### Searching crystals that contain lithium for a given formation energy

Which of 10 crystals that contain lithium has a formation energy of −1.17 eV/atom, within 0.08 eV/atom? We calculate the formation energy with PBE in VASP, one candidate at a time.

The following table gives, for every candidate, the mean nearest-neighbour distance known from earlier calculations.

\begin{tabular}{lrr}
\hline
candidate & structure & mean nearest-neighbour distance (Å) \\
\hline
CsLiWO4 & F-43m & 2.0652 \\
Li4CdPdPb2 & R3m & 2.8029 \\
LiAsSe2 & Cc & 2.4975 \\
LiInO2 & P-6m2 & 2.1124 \\
Li4Ta3NbGe4O20 & Pm & 1.8203 \\
Li2Mn3SbO8 & C2/m & 1.9384 \\
RbLi6BiO6 & R-3m & 2.0780 \\
Li6Br3N & I4/m & 2.1484 \\
Li2TlAg & Heusler & 2.8632 \\
LiBeBi & P6\_3/mmc & 2.6916 \\
\hline
\end{tabular}

Among crystals that contain lithium, a larger mean nearest-neighbour distance mostly goes with a higher formation energy, as earlier results show. The search uses this relation to choose its candidates. The search starts with LiAsSe2. Its formation energy is −0.56 eV/atom. We are above the target and move to Li6Br3N, whose mean nearest-neighbour distance of 2.1484 Å is smaller. This gives −1.13 eV/atom. The crystal therefore satisfies the condition, and the search stops here.